Screening crystals of 5 elements by longitudinal speed of sound

The question is which of 12 crystals of 5 elements comes within 0.100 km/s of a longitudinal speed of sound of 6.497 km/s. Calculations with SevenNet-l3i5 in SevenNet 0.13.0 check one candidate at a time. Each candidate already has a calculated mean nearest-neighbour distance. The values are these:

| candidate | structure | mean nearest-neighbour distance (Å) |
|---|---|---|
| BaNaZrTaO6 | F-43m | 2.202 |
| ZrHfTi2N4O2 | P1 | 1.970 |
| KBe2BCl2O3 | R32 | 1.794 |
| Al3GaIn2Sb3As3 | Cm | 2.586 |
| MgCdGeSnO6 | R3 | 2.000 |
| ScInSiGeO7 | C2 | 1.774 |
| MgSc2ZnAl2O8 | Imm2 | 1.976 |
| Al4In4Sb3AsP4 | Cm | 2.503 |
| Ni6IrRuSi6Ge2 | R3 | 2.349 |
| MnAl5Co2NiPt | Pm | 2.487 |
| ZnCu2GeTe3Se | P1 | 2.504 |
| BaTiSnPbO6 | Aem2 | 2.066 |

Among crystals of 5 elements, earlier results show that a larger mean nearest-neighbour distance mostly goes with a lower longitudinal speed of sound. This guides the choice. The first candidate is MnAl5Co2NiPt, with a longitudinal speed of sound of 5.838 km/s. The result stays under the target. The next candidate, Ni6IrRuSi6Ge2, has a smaller mean nearest-neighbour distance (2.349 Å) and gives 4.978 km/s. The result for Ni6IrRuSi6Ge2 moves away from the target, against the rule of thumb, so the mean nearest-neighbour distance does not decide everything. Since the value is too low, we choose MgCdGeSnO6, whose mean nearest-neighbour distance is smaller at 2.000 Å. Its result is 5.969 km/s. From a straight line through the last two points, the target falls at a mean nearest-neighbour distance of about 1.814 Å. We take KBe2BCl2O3 (1.794 Å), the nearest one left, and get 6.553 km/s. This crystal is the one the search looks for, and the search ends after four runs.